Tuning the band gap of SiGeO4 (Cmmm) by biaxial strain in the (001) plane

Calculations with RPBE in GPAW were used to locate the biaxial strain in the (001) plane at which the band gap of SiGeO4 (Cmmm) came to 2.675 eV, within 0.020 eV. The calculations were carried out on structures relaxed with PBEsol. Only the settings 0, +1, +2 and +3 % were available for the calculations.

The search began at 0 %, which gave 2.908 eV. An extreme setting was used first, and its result was too high. This left settings on one side only. Of these, +1 % was calculated next, with a result of 2.782 eV.

A linear estimate from the last two runs placed the target near +1.8 %. The run at +2 %, the closest available setting, yielded 2.673 eV. With this value within the tolerance, the search ended.

All runs described above are listed below in the order in which they were carried out.

| strain (%) | band gap (eV) |
|---|---|
| 0 | 2.908 |
| 1 | 2.782 |
| 2 | 2.673 |